# Crystals that contain germanium with a prescribed density

Calculations with PBE in VASP 6.6.1, one candidate at a time, are to find which of 11 crystals that contain germanium has a density of 5.924 g/cm³ within 0.200 g/cm³.

For all candidates, the mean atomic mass is known in advance:

```
candidate	mean atomic mass (u)
MgCo4Ge (P-6m2)	55.4
SiGe (C2/c)	50.4
TiGeO3 (P4mm)	33.7
Ge7Pb (Pmm2)	89.5
Sc2V2SiGe (P4mm)	48.8
Si3Ge2Sn3 (R3m)	73.2
Zr2Pt2SiGe (R3m)	112.2
ScTaGe2O6 (Fm-3m)	46.7
Hf5GeN8 (R-3m)	76.9
Ta3Si5Ge (C2)	84.0
Si4Ge3Sn (Pm)	56.1
```

Since earlier results for crystals that contain germanium mostly pair a higher mean atomic mass with a higher density, the search is steered accordingly. Starting with MgCo4Ge, the result is 7.584 g/cm³. Too high. Moving to a lower mean atomic mass, the next candidate is TiGeO3 (33.7 u), which gives 4.219 g/cm³. The last two results, joined by a straight line, point to a mean atomic mass of about 44.7 u. Of the remaining crystals, ScTaGe2O6, with 46.7 u, is closest and gives 5.912 g/cm³. This crystal matches the target, and the search ends here.